**Finding the pressure that gives BaAl4 (I4/mmm) the density we want**

Our goal here is a density of 3.896 g/cm³ for BaAl4 (I4/mmm), within 0.020 g/cm³. We vary the pressure and calculate each setting with PET-MAD-S 1.6 in UPET 0.3.1. We can only run calculations at 0, 2, 4 and 8 GPa, so those are the settings we have to work with.

Running first at 0 GPa, we get 3.450 g/cm³. Right now we are too low. Here the physics helps: pressure raises the density. That points us to 2 GPa, which gives 3.573 g/cm³. If we draw a straight line through the last two points, it reaches the target near 7.3 GPa. We run the closest available setting, 8 GPa, and get 3.888 g/cm³. This one lands close enough to 3.896 g/cm³, inside the tolerance, and the search ends.